A search is made among 14 crystals that contain phosphorus for a density of 3.9 g/cm³, within 0.2 g/cm³. One candidate at a time is calculated, with PET-OMat-S in UPET 0.3.1.

The mean atomic mass of each candidate is already known and is listed below.

```
candidate          mean atomic mass (u)
Na3P (P6_3/mmc)                   24.99
Al3Ga2In3P7N (Cm)                 49.73
NaCrP2S7 (C2)                     32.85
Mn3Ni3AsP2 (P-6)                  53.08
BaZrPI (R3m)                      96.61
Al7As5P2 (R3m)                    44.67
Ag5PS4Cl2 (Amm2)                  64.12
ZnSiP2 (P3m1)                     38.85
Ga3As2P (P3m1)                    65.00
Ta2NbPO10 (Pm)                    46.13
AlGa2P3 (P6_3mc)                  43.23
Fe2PO5 (I4_1/amd)                 27.83
Nb3P (I-42m)                      77.42
In4As3P (P3m1)                    89.38
```

Previous results for crystals that contain phosphorus indicate that a higher mean atomic mass mostly comes with a higher density. Candidates were chosen with this in mind.

The search starts with Mn3Ni3AsP2, for which a density of 7.4 g/cm³ is obtained.

Too high. Next comes Na3P, whose mean atomic mass is lower (24.99 u). Result: 1.8 g/cm³.

Linear estimate: a mean atomic mass of about 35.52 u. Nearest remaining candidate: NaCrP2S7, at 32.85 u. Result: 2.1 g/cm³.

The value lies below the target. A higher mean atomic mass is therefore sought, and Al3Ga2In3P7N, at 49.73 u, gives 3.9 g/cm³.

This crystal matches the target, so the search is stopped. Total: four runs.